### Finding the biaxial strain in the (0001) plane that gives AgAsS2 (R-3) a chosen strain normal to the plane

The target is a strain normal to the plane of −2.0 % for AgAsS2 (R-3). A deviation of up to 0.4 % is acceptable. We change the biaxial strain in the (0001) plane and calculate with PBEsol in VASP. Only the following settings can be chosen for a run: -2, -1, +1 and +2 %.

At −1 %, the first calculation yields 2.0 %.

The current value is too high. Here the physics helps, since a crystal that is stretched in a plane usually gets thinner across it. The next setting is therefore +2 %. It gives −3.4 %.

Draw a straight line through the last two runs. It reaches the target at about +1.2 %. The nearest available setting is +1 %, which gives −1.8 %.

The result is close enough to the target of −2.0 %. We can stop the search now.